Among 12 crystals that contain gold, a crystal with an elastic constant C13 of 69.0 GPa, within 3.0 GPa, is sought. The candidates are calculated individually with PET-MAD-S 1.6 in UPET. For each candidate, the formation energy has already been calculated. These values are as follows.

| candidate | structure | formation energy (eV/atom) |
|---|---|---|
| ScAuSe2 | P3m1 | -1.052 |
| NaAuSe | P6_3/mmc | -0.649 |
| CuAu6 | R-3m | 0.002 |
| Li7Au2N3 | R-3m | -0.398 |
| Zn3CdAu4 | R-3m | -0.102 |
| In2AuSb3 | P-3m1 | -0.023 |
| AgAuPd2Sn2 | P-3m1 | -0.224 |
| Cu2AuAsTe4 | P-42m | -0.022 |
| CuAuSn2 | R3 | -0.053 |
| CuAuGe2 | P-3m1 | 0.112 |
| CuAu2Sn3 | P6_3/mmc | -0.087 |
| Rb5AuSe3 | P-62m | -0.988 |

Earlier results for crystals that contain gold show that those with a higher formation energy mostly also have a higher elastic constant C13. This relation guides the choice of the next candidate. For the first candidate, NaAuSe, the elastic constant C13 comes out as 14.3 GPa. Since the value falls short of the target, the next candidate has a higher formation energy. This is CuAu6 (0.002 eV/atom), which yields 101.7 GPa. On a linear estimate from the last two results, a formation energy of roughly -0.242 eV/atom is required. The nearest remaining candidate is AgAuPd2Sn2, at -0.224 eV/atom, which yields 68.2 GPa. This is the crystal that was sought, and the search ends here.